Calculations with PET-MAD-S 1.6 in UPET 0.3.1 are used to locate the pressure at which Sc6InN7 (R-3m) has a volume per atom of 11.332 Å³, within 0.020 Å³. Calculations are available only at 0, 2, 4 and 6 GPa.

The search starts at 0 GPa, where the result is 11.433 Å³. So far the value is too high. It is known that pressure lowers the volume per atom. The next run accordingly used 4 GPa and obtained 11.216 Å³. From a linear estimate through the last two points, the target lies at about 1.9 GPa. The next run therefore uses 2 GPa and gives 11.321 Å³. The value falls within the tolerance, which ends the search after three runs.